The question was at which thickness of a film with (110) faces the mean nearest-neighbour distance of GaP (zinc blende) reaches 2.3696 Å, to within 0.0005 Å. I've tried to answer it with PET-OMat-S calculations in UPET. The calculations can only be run at 5.8, 9.6, 13.5 and 17.3 Å.

The first run, at 9.6 Å, gave 2.3635 Å. That is below the target. To see which way the value moves, a second run was needed, and at 13.5 Å it gave 2.3662 Å. The last step helped but fell short, so the next run went further, to 17.3 Å. The result was 2.3695 Å. That falls within the tolerance, so no further runs were needed.